To find the strain along [110] under uniaxial stress at which the product of resistivity and mean free path of RuO2 (rutile) comes to 13.85 ×10⁻¹⁶ Ω m² within 0.02 ×10⁻¹⁶ Ω m², we ran r2SCAN calculations in the unnamed code. Runs were only possible at -0.5, 0, +0.5 and +1 %.

A first run was made at +0.5 % and gave 13.76 ×10⁻¹⁶ Ω m².

The value fell short of the target. To find the direction, we added a run at 0 % and obtained 13.86 ×10⁻¹⁶ Ω m².

With 13.86 ×10⁻¹⁶ Ω m² at 0 %, the 13.85 ×10⁻¹⁶ Ω m² target was reached in two runs.